Question: at which pressure does the lattice parameter a of ZrVN2 (R-3m) reach 3.0910 Å, within 0.0010 Å? Calculations with r2SCAN in VASP 6.6.1 answer it. Runs are available only at 0, 2, 4, 6 and 8 GPa.

Starting at 0 GPa gives 3.1200 Å. Current value: too high. It is known that pressure usually shortens the lattice parameters. That points to 2 GPa, which gives 3.1126 Å. By a straight line through the last two results, the target lies near 7.8 GPa. So the next run is at 8 GPa. It gives 3.0910 Å. This meets the target of 3.0910 Å. No further runs.